For Ir3Ru4 (P3m1), I determine with PET-OMAD-S calculations in UPET the pressure at which the volume per atom comes to 13.18 Å³ within 0.02 Å³. Only the settings 0, 3, 6 and 12 GPa could be computed, so the answer has to be chosen from among them.

My first run, at 0 GPa, gives 13.61 Å³.

At this point my result was too high. It is known that pressure lowers the volume per atom, so the next setting I chose was 6 GPa, and it yielded 13.39 Å³.

Following a straight line through the last two runs, the target should lie near 11.7 GPa. The nearest available setting, 12 GPa, gives 13.19 Å³.

The result agrees with 13.18 Å³ within the tolerance, which concluded the search. In total I made three runs.